Sought is the biaxial strain in the (001) plane at which NaLiCu2Se2 (Immm) has a band gap of 0.74 eV, within 0.01 eV. Calculations with PBEsol in the unnamed plane-wave code are used. Results can be obtained at -2, -1, 0, +1 and +2 % and at no intermediate or additional settings.

At +1 %, a value of 0.82 eV is obtained. This is too high, and the direction is not yet known, so a second run is made at 0 %. It gives 0.79 eV. From a straight line through the last two results, the target is expected at about -1.7 %. The run at -2 %, the nearest possible, gives 0.74 eV. With this, 0.74 eV is matched within the tolerance after three runs, and the search is closed.

Listed below are all of the runs mentioned, in the order in which they were performed.

| strain (%) | band gap (eV) |
|---|---|
| 1 | 0.82 |
| 0 | 0.79 |
| -2 | 0.74 |